We search 12 crystals that contain scandium for a minimum direct gap of 1.02 eV, within 0.10 eV, and calculate the minimum direct gap for one candidate at a time with PW91 in GPAW 26.7.0. The crystal structures come from an earlier relaxation with PBE. The table below lists the known mean atomic mass of each candidate.

```
candidate,mean atomic mass (u)
ScInCu2O4 (P-3m1),43.9
ScAlGa2N4 (Cm),33.4
ScAlBi2O6 (P4/mmm),58.6
Sc2GaInS6 (P-3m1),46.7
ScZr2TaO8 (I-4),44.7
Sc2GaN3 (P-3m1),33.6
YScAl2O6 (P-3m1),28.4
ScNbN2O (Cmmm),36.4
SrSc2PbO6 (R32),48.1
Sc3GaO6 (R3),30.1
ScGa3O6 (R3),35.0
SrSc2ZrO6 (R32),36.5
```

Earlier results show a trend for crystals that contain scandium. When their mean atomic mass is higher, their minimum direct gap is mostly smaller, so I let this guide the choice. The search opens with ScGa3O6, which gives 3.20 eV. Since the last value is too high, the next candidate is Sc2GaInS6, with a higher mean atomic mass of 46.7 u. We obtain 0.37 eV. A linear estimate from the last two results points to a mean atomic mass of about 44.0 u. ScInCu2O4 comes closest among those left, with 43.9 u, and gives 0.99 eV. The search stops here, after three runs, because this crystal meets the target closely enough.